**Finding the right pressure for a chosen elastic constant C11 in LaP (rock salt)**

The goal is an elastic constant C11 of 237 GPa for LaP (rock salt), give or take 4 GPa. The question is what pressure gets there. We use PBEsol calculations in Quantum ESPRESSO 7.5 to find out. Runs were possible at a fixed set of settings only. These were 0, 2, 4, 6 and 8 GPa.

The first run is at 0 GPa. It gives 181 GPa. The search began at an extreme setting. The result came out too low. Only settings on one side can raise it, so 4 GPa is next. The new value is 219 GPa. A linear estimate puts the target at roughly 5.9 GPa. We try 6 GPa, the nearest setting, and get 236 GPa. The target is reached, and the search ends after three runs.

All of these runs are collected in the table below. They appear in the order they were made.

```
pressure (GPa)  C11 (GPa)
0                     181
4                     219
6                     236
```